At which biaxial strain in the (11-20) plane does the Fermi velocity of VMoC (P3m1) reach 4.473 ×10⁵ m/s, within 0.009 ×10⁵ m/s? Calculations with optB88-vdW in VASP answer this. The structures used here come from an earlier relaxation with PBE. Calculations can only be carried out at the following settings: -1, -0.5, 0, +0.5 and +1 %.

Starting at -1 %, we obtain 4.549 ×10⁵ m/s.

Next comes 0 %, which gives 4.473 ×10⁵ m/s. It is chosen because the first run, made at the extreme setting, gave a value that was too high, so only settings on the opposite side are left to try.

This meets the target of 4.473 ×10⁵ m/s within the tolerance, and the search ends.